Searching films with (001) faces for a wanted electron affinity

Let's search 10 films with (001) faces for one whose electron affinity comes to 5.42 eV, within 0.08 eV, calculating one candidate at a time with PBEsol in GPAW. These calculations start from structures relaxed earlier with another method, namely r2SCAN. Here is the band gap for every candidate, taken from earlier calculations:

| candidate | crystal structure | film | band gap (eV) |
|---|---|---|---|
| SiO2(001) | P4_12_12 | 5.3 Å | 3.73 |
| InCl(001) | Cmcm | 20.3 Å | 1.47 |
| MgO(001) | – | 8 Å, Mg at the surface | 3.80 |
| ZnWO4(001) | P2/c | 12.3 Å | 2.56 |
| Ag2CO3(001) | P2_1/m | 14.8 Å | 0.75 |
| GeO2(001) | P4_12_12 | 7.2 Å | 2.34 |
| MgZnO2(001) | – | 8 Å, Zn at the surface | 1.36 |
| HfO2(001) | Pbca | 10.1 Å | 3.25 |
| PbO2(001) | rutile | 3.4 Å | 1.26 |
| AgReO4(001) | I4_1/a | 8.7 Å | 1.83 |

Because earlier results for films with (001) faces show a larger band gap mostly paired with a smaller electron affinity, the band gap guides which candidate to try. The first candidate is MgO(001), and it gives 1.58 eV. This undershoots. The search turns to Ag2CO3(001), whose band gap is smaller at 0.75 eV. The result is 5.49 eV. So the search ends at Ag2CO3(001), with 5.49 eV, after two runs.